## Reaching a set density in NbN (WC type) by adjusting the strain along [11-20] under uniaxial stress

This section searches for the strain along [11-20] under uniaxial stress at which NbN (WC type) has a density of 8.308 g/cm³, within 0.007 g/cm³. The runs use r2SCAN+D3(BJ) in the unnamed plane-wave code. The data set covers -3, -2, -1 and 0 % and no intermediate settings.

A first calculation at 0 % yields 8.262 g/cm³.

It is known that stretching a crystal usually lowers its density. With the current value too low, the next setting is -2 %, and it gives 8.358 g/cm³.

By a linear estimate from the last two runs, the target lies at about -1.0 %. Running at -1 %, the nearest available setting, gives 8.308 g/cm³.

That result is close enough to 8.308 g/cm³, and the search stops after three runs.